Goal of this workflow: a median optical transition energy of 6.95 eV (within 0.01 eV) for SnS2 (P6_3mc), reached by adjusting the strain along [11-20] under uniaxial stress. Each run is an r2SCAN+D3(BJ) (shifted to the DD-r2SCANH gap) calculation in VASP 6.6.1. You can choose from -2, -1, 0, +1 and +2 %. Other settings cannot be run.

Running at +1 % first, we obtain 6.86 eV.

Since the result falls short and a single run shows no direction, we check 0 % as well. There the value is 6.89 eV.

The last two results, joined by a straight line, point to about -2.0 %. Running at the nearest available setting, -2 %, gives 6.94 eV.

This meets the target within the tolerance. The search took three runs in total.